# Searching over biaxial strain in the (001) plane for a target strain normal to the plane in Ta2Mo2Se3S5 (Pm)

Our question: at what biaxial strain in the (001) plane does the strain normal to the plane of Ta2Mo2Se3S5 (Pm) reach -0.270 %, within 0.030 %? We answer it with PBE+D3(BJ) calculations in VASP 6.6.1. The answer must come from the settings we can actually run. Those are -1, -0.5, +0.5 and +1 %, and only those.

Run one, at -1 %, gives 0.299 %. Physics tells us that a crystal that is stretched in a plane usually gets thinner across it. The value is too high, so we step to -0.5 %. The result is 0.148 %. A linear estimate from the last two runs puts the target near +0.88 %. We take the closest setting we have, +1 %. The result is -0.260 %. This is within the tolerance, and the search ends. In total we made three runs.

For reference, the next table repeats each run from the text above, in the sequence in which the runs were carried out.

```
strain (%)  normal strain (%)
-1                      0.299
-0.5                    0.148
1                      -0.260
```